**Search among crystals that contain aluminium for a target minimum direct gap**

The minimum direct gap of 13 crystals that contain aluminium is calculated one candidate at a time, with WC in Quantum ESPRESSO, until one reaches 2.316 eV within 0.200 eV. Earlier calculations give the mean nearest-neighbour distance for each candidate, as follows.

```
candidate         mean nearest-neighbour distance (Å)
AlBN2 (P3m1)                                    1.642
Al2O3 (R-3c)                                    1.865
InAlSb2 (P-4m2)                                 2.712
YAlCO (P6_3mc)                                  2.000
AlBPN (P3m1)                                    1.768
InAlN2 (R-3m)                                   2.143
Al2InAs3 (P3m1)                                 2.477
LuAlP2 (P3m1)                                   2.437
Al2Se3 (R-3c)                                   2.517
CdAl2O4 (spinel)                                1.970
AlInAsP (P3m1)                                  2.435
GaAlSb2 (P-4m2)                                 2.653
La2AlInO6 (R-3)                                 2.032
```

The choice is guided by earlier results for crystals that contain aluminium: a larger mean nearest-neighbour distance usually comes with a smaller minimum direct gap. The search starts with Al2Se3, which gives 1.292 eV. The result lies below the target, so AlInAsP is tried next, as its mean nearest-neighbour distance is smaller (2.435 Å). It gives 1.100 eV. AlInAsP gives a result further from the target, contrary to the rule of thumb. So more than mean nearest-neighbour distance matters. To raise the value, the next candidate is InAlN2, with a smaller mean nearest-neighbour distance of 2.143 Å. It gives 2.183 eV. This meets the target within the tolerance, so the search ends here with this crystal.